Which of these 13 crystals that contain carbon has a shear modulus of 35 GPa, to within 8 GPa? To find out, we calculate the shear modulus for one candidate at a time, using PET-OMat-S in UPET.

Here are the candidates together with their formation energies, taken from earlier calculations.

```
candidate     structure  formation energy (eV/atom)
Si4SnC               Cm                       0.422
Ti7C2N5            C2/m                      −1.549
MoC           NiAs type                      −0.031
Si3Ge3SnC          Amm2                       0.413
TaSnPbC            P3m1                       0.706
Rb3Ag2AuC6N6        P-1                      −0.134
TaMoC2           P4/mmm                      −0.246
HfNbSiC             R3m                      −0.583
GePb2C               Cm                       0.880
VW2CN2             P3m1                      −0.504
NbW2CN2           P-6m2                      −0.586
Sc2Fe17C3          R-3m                      −0.088
GaCd3C            Pm-3m                       0.715
```

When we choose among the candidates, a pattern from earlier results helps. In crystals that contain carbon, those with a higher formation energy mostly have a lower shear modulus.

We begin the search with HfNbSiC. The result is 45 GPa. Since the value exceeds the target, the next candidate should have a higher formation energy. The calculation for VW2CN2, whose formation energy is −0.504 eV/atom, gives 201 GPa. With VW2CN2, the value went the wrong way, even though the rule of thumb suggested otherwise. This shows that the formation energy alone does not decide the result. The search goes on. To bring the value down, a crystal with a higher formation energy is needed. GaCd3C, with a formation energy of 0.715 eV/atom, gives 11 GPa. From a straight line through the two most recent results, we aim for a formation energy of about 0.561 eV/atom. The nearest candidate left is Si4SnC, at 0.422 eV/atom, and the calculation gives 40 GPa. Because this result is within the tolerance, this crystal is the one we were looking for.